## Finding the biaxial strain in the (001) plane that gives K2HfF6 (C2/c) a chosen minimum direct gap

At what biaxial strain in the (001) plane does the minimum direct gap of K2HfF6 (C2/c) come to 6.620 eV, within 0.009 eV? I answered this with PBEsol calculations in VASP. Only a fixed set of settings was available for the calculations, namely -1, 0, +1 and +2 %, so the answer has to be one of these.

At 0 %, the first calculation gives 6.596 eV. The result is too low, and a second point is needed to know which way to go. At +1 % the value is 6.639 eV. Although 6.620 eV falls between the results for the adjacent settings 0 % and +1 %, neither result is within the tolerance, so no suitable setting was found. The best available is +1 %, which gives 6.639 eV. A linear estimate between the two places the target at about +0.6 %.